### A wanted elastic constant C44 and where to find it among crystals of space group P-6m2

Among 16 crystals of space group P-6m2, we look for one whose elastic constant C44 equals 53.13 GPa to within 8.00 GPa. The elastic constant C44 is calculated with PBEsol in the unnamed code, one candidate after another. The table below gives the mean nearest-neighbour distance of every candidate, taken from earlier calculations.

| candidate | mean nearest-neighbour distance (Å) |
|---|---|
| Al3Ru3W2 | 2.6555 |
| HfNbN2 | 2.2111 |
| Ta4NbC5 | 2.2543 |
| Nb4Se3S | 2.5318 |
| SrMgGe | 2.9184 |
| CuAuSn2 | 2.6360 |
| Ba2Ag2SbP | 2.9228 |
| Zr4AlSiN2 | 2.4069 |
| TiNb2N3 | 2.1795 |
| Ti4InGeC2 | 2.2915 |
| CrMo3N4 | 2.0961 |
| ZrHf5 | 3.0957 |
| W3MoN4 | 2.1700 |
| TiTaCo6 | 2.4414 |
| TiRuWC | 2.2423 |
| TiMo3N4 | 2.1302 |

Within crystals of space group P-6m2, earlier results show that a lower elastic constant C44 is mostly found together with a larger mean nearest-neighbour distance, and we let this guide the choice.

The first candidate is TiRuWC, and the calculation gives an elastic constant C44 of 72.31 GPa. As the last result is too high, we pick Ti4InGeC2, whose mean nearest-neighbour distance of 2.2915 Å is larger, and find 110.35 GPa. Contrary to the rule of thumb, Ti4InGeC2 took us further from the target, which shows that the mean nearest-neighbour distance does not decide everything. The search goes on. Since the result is too high, Nb4Se3S comes next. Its mean nearest-neighbour distance of 2.5318 Å is larger. The calculation gives 122.79 GPa. The result for Nb4Se3S moved away from the target, against the rule of thumb, so the mean nearest-neighbour distance is evidently not all that counts. We nevertheless continue the search. As the last result is too high, we pick SrMgGe, whose mean nearest-neighbour distance of 2.9184 Å is larger, and find 20.13 GPa. As the last result is too low, we pick Al3Ru3W2, whose mean nearest-neighbour distance of 2.6555 Å is smaller, and find 49.55 GPa. The result lies close enough to the target of 53.13 GPa, and this crystal is therefore the one sought.